**Finding the biaxial strain in the (0001) plane that gives CdTe (wurtzite) a desired volume per atom**

This section seeks the biaxial strain in the (0001) plane at which CdTe (wurtzite) attains a volume per atom of 37.78 Å³, to within 0.07 Å³, using PET-OMat-S as implemented in UPET. Calculations are available only at 0, +1, +2 and +3 %, so the answer can be given only in terms of these settings.

The first run, at 0 %, gives 36.37 Å³. It is established that stretching a crystal usually gives it more volume. As the value found up to this point is too low, the search continued at +1 %, where the calculation gave 36.86 Å³. The last two runs, joined by a straight line, suggest that the target lies at about +2.9 %. The next run therefore uses +3 %, the nearest setting available, and gives 37.78 Å³. This lies within the tolerance of the target, and the search therefore ends here.